Picking a crystal by its volume per atom from crystals that contain carbon

Which of 10 crystals that contain carbon has a volume per atom of 12.30 Å³, within 0.06 Å³? We calculate the volume per atom for one candidate at a time, with revPBE+D4 in VASP 6.6.1.

The mean atomic mass of every candidate is already known:

| candidate | structure | mean atomic mass (u) |
|---|---|---|
| CO2 | I-42d | 14.7 |
| WC | rock salt | 97.9 |
| WC | Cmmm | 97.9 |
| SiC | zinc blende | 20.0 |
| SiC | wurtzite | 20.0 |
| WC | WC type | 97.9 |
| TiC | rock salt | 29.9 |
| HfC | rock salt | 95.3 |
| SiC | P6_3mc | 20.0 |
| TiC | WC type | 29.9 |

Earlier results for crystals that contain carbon show that those with a higher mean atomic mass mostly have a larger volume per atom. We use this to guide the choice.

Starting with SiC (wurtzite), we get a volume per atom of 10.17 Å³.

That is too low, so the next crystal should have a higher mean atomic mass: HfC, with 95.3 u. It gives 12.34 Å³.

This is the crystal we were looking for.